Which of 9 crystals that contain selenium has a longitudinal speed of sound of 3.198 km/s, within 0.060 km/s? To answer this, the longitudinal speed of sound is calculated with SG4 in VASP 6.6.1 for one candidate after another.

Earlier calculations give the volume per atom of each candidate, as listed below.

```
candidate	structure	volume per atom (Å³)
GaHgSbSe	R3m	28.584
ScCuSe2	I-42d	23.537
Ga3CuP2Se2	P-4m2	20.683
Ga2TeSeS	Cc	26.366
Hg2SeS	P-4m2	27.209
Ba2HfSe2S2	I4/mmm	27.708
Ga2TeSe2	I4_1md	27.938
InCu2BSe4	I-4	20.087
HgSe	zinc blende	29.011
```

For crystals that contain selenium, earlier results indicate that the longitudinal speed of sound is mostly lower where the volume per atom is larger. The choice of candidates follows this trend. First, InCu2BSe4 is calculated, giving 4.479 km/s. The result is above the target. We therefore move to a crystal with a larger volume per atom, namely Ga2TeSeS (26.366 Å³), which gives 3.200 km/s. With this result, the search for a crystal near 3.198 km/s is complete.